## Screening crystals of space group R-3m for a target band gap

This search covers 13 crystals of space group R-3m, and the aim is a band gap of 0.458 eV within 0.100 eV. Candidates are calculated one by one with r2SCAN in GPAW. Structures used here come from an earlier relaxation with PBE. For every candidate, the known mean atomic mass is given in the following table.

```
candidate	mean atomic mass (u)
TiTaSi2	71.25
VW	117.39
MgZnO2	30.42
MgZnS2	38.45
Rb4PdPtF12	48.41
KLuS2	69.55
LiAlTe2	72.28
Ti8C5	34.08
LiBiSe2	93.47
MgZnSe2	61.91
MgZnTe2	86.22
AlAgO2	41.71
LiTlF4	47.89
```

In earlier results for crystals of space group R-3m, the band gap is mostly smaller where the mean atomic mass is higher. This is used to choose the next candidate.

The search opens with Rb4PdPtF12, which gives 2.124 eV.

The value lies above the target, so the search turns to a higher mean atomic mass and takes MgZnTe2, at 86.22 u. This gives 0.000 eV.

According to a straight line through the last two points, a mean atomic mass of about 78.07 u should meet the target. The closest remaining choice, LiAlTe2 at 72.28 u, gives 0.466 eV.

That value lies close enough to 0.458 eV, and this crystal ends the search after three runs.